Using PBE0@PBE in GPAW, we search for the number of layers that gives HfS2 (CdI2 type) a minimum direct gap of 3.53 eV, within 0.01 eV. We took the crystal structures as relaxed beforehand with PBE+D3(BJ). Calculations were possible only at 1, 2, 3 and 5 layers.

The search begins at 3 layers, with a result of 3.62 eV. The value is above the target. With only one run we cannot tell which direction helps, so we try 1 layer as well, which gives 3.82 eV. The last step went the wrong way, so we go to the other side, to 5 layers. It gives 3.52 eV. With this result inside the tolerance, we can stop the search.